Finding the biaxial strain in the (10-10) plane at which Ga2BAs3 (P3m1) reaches the wanted density

Using PBE+D3 in CP2K 2026.2, we search for the biaxial strain in the (10-10) plane at which the density of Ga2BAs3 (P3m1) equals 5.05 g/cm³ within 0.01 g/cm³. The available settings are limited to 0, +1.2, +2.4 and +3.6 %.

At 0 %, the first run gives 5.14 g/cm³. The value so far is too high. Since stretching a crystal usually lowers its density, the next run used +2.4 %, which gave 4.96 g/cm³. A straight line through the last two runs reaches the target at about +1.2 %. The nearest available setting, +1.2 %, gives 5.05 g/cm³. This is close enough to the target, and the search ends after three runs.